**Setting the lattice parameter c of RbLuAsI (R3m) through adjustment of the pressure**

Using SIESTA 5.4.2 with PBE+D3(BJ), a series of runs is made to locate the pressure at which the lattice parameter c of RbLuAsI (R3m) matches 24.9148 Å to within 0.0400 Å. Only the settings 0, 1, 2 and 4 GPa are available for these runs.

The search begins at 0 GPa, where the value is 25.1826 Å.

It is known that pressure usually shortens the lattice parameters. With the present value too high, the search therefore moves to 1 GPa, which returns 24.9104 Å.

That lies within tolerance of the target of 24.9148 Å, and the search stops after two runs.